For PbI2 (CdI2 type), the share of Pb replaced by Ca is varied until the density is 5.032 g/cm³ within 0.100 g/cm³. Each run is a PET-MAD-S 1.6+D3(BJ) calculation in UPET. We can run at 0, 25, 50, 75 and 100 %, nothing in between.

At 0 % the result is 5.976 g/cm³. The first run used an extreme setting and gave a value that is too high, so only settings on one side remain. Next is 50 %, which gives 5.054 g/cm³. This is within the tolerance, so the search ends.